At what share of Se replaced by S does the band gap of Al2TeSe (single layer) reach 2.22 eV, within 0.02 eV? Calculations with HSE06@PBE in GPAW answer this. Before these calculations, each structure was relaxed with r2SCAN. The choice of setting is limited to 0, 25, 50, 75 and 100 %.

Start at 75 %. This gives 1.93 eV. This is too low. With a single run the direction is unknown, so we test 100 % and get 1.86 eV.

The result moved away from the target, so we reverse and try 25 %. This gives 2.21 eV. This is within the tolerance. The search ends.